## Adjustment of thickness of a film with (100) faces to obtain a prescribed band gap for ZrO2 (P4_2/nmc)

This section describes a search for the thickness of a film with (100) faces that brings the band gap of ZrO2 (P4_2/nmc) to 4.1 eV, with a tolerance of 0.1 eV. All runs use HSE06 in VASP 6.6.1. Prior to these calculations, all structures were relaxed with PBE. The available settings are limited to 5.4, 9.1, 12.7 and 16.3 Å, and no runs are possible at other values.

The search is started at 16.3 Å, where 5.0 eV is found. The first run was made at the extreme setting of the range, and the value obtained there was too high. Only settings on one side remain, so 9.1 Å is run next. It gives 4.3 eV. Since the last change brought the value closer but not yet to the target, a run at 5.4 Å, beyond the previous setting, is carried out and yields 4.1 eV. The search therefore ends, the target of 4.1 eV having been reached within the tolerance after three runs.